### Target mean nearest-neighbour distance among crystals that contain zirconium

This record asks which of 10 crystals that contain zirconium has a mean nearest-neighbour distance of 2.16 Å, to within 0.03 Å. The mean nearest-neighbour distance is calculated for one candidate at a time with PBEsol in the unnamed plane-wave code.

For reference, the mean atomic mass of every candidate is given below.

```
candidate	structure	mean atomic mass (u)
Zr3HfO8	P-42m	48
ZrHfCu	C2/m	111
ZrMo2	cubic Laves	94
Zr2Si2SeS	P4mm	58
ZrGa3	I4/mmm	75
ZrAlGa2	Heusler	64
Lu3ZrP4	Pm-3m	93
ZrZnO3	R-3	41
ZrHfO4	I-4m2	56
Zr2S3O	Pmc2_1	49
```

Earlier work on crystals that contain zirconium suggests that their mean atomic masses and mean nearest-neighbour distances mostly rise together, a higher mean atomic mass going with a larger mean nearest-neighbour distance. That guided the selection here. Zr2Si2SeS is calculated first and gives 2.62 Å. The value is above the target, so Zr3HfO8 is chosen for its lower mean atomic mass of 48 u. Its result is 2.07 Å. Draw a straight line through the last two results. It reaches the target near a mean atomic mass of 50 u. The closest remaining candidate is Zr2S3O (49 u), and it gives 2.40 Å. The search was closed at this point. Its rule, together with the values found so far, narrows the mean atomic mass of the crystal sought to between 48 u and 49 u. None of the candidates still untried lies within that range, and the closest result remains Zr3HfO8's, at 2.07 Å.